### Finding the biaxial strain in the (100) plane that gives Hg3Bi2S2Cl8 (C2/m) a chosen density

The goal here is to find the biaxial strain in the (100) plane at which Hg3Bi2S2Cl8 (C2/m) has a density of 5.69 g/cm³, within 0.01 g/cm³. We answer this with rev-vdW-DF2, using VASP 6.6.1. You may choose only among -0.8, 0, +0.8 and +1.6 %, since no other settings can be run.

As a starting point, we take 0 %. The result is 5.64 g/cm³.

We know that stretching a crystal usually lowers its density. With the current value too low, this points to -0.8 % as the next setting, which gives 5.69 g/cm³.

Since this is close enough to 5.69 g/cm³, the search is complete.